I looked for the pressure that brings the density of BaCaHf2O6 (P4/mmm) to 7.636 g/cm³, within 0.020 g/cm³, using PBE in the unnamed plane-wave code. The calculations can only be done at 0, 3, 6 and 9 GPa. Any answer has to come from that set.

The first setting tried is 0 GPa, which gives 7.269 g/cm³. As the value is too low and pressure raises the density, the search shifts to 3 GPa. That run gave 7.403 g/cm³.

Drawing a straight line through the last two results puts the target at roughly 8.2 GPa. The closest available setting, 9 GPa, gives 7.649 g/cm³. Good enough, as it's inside the tolerance, and the search ends there.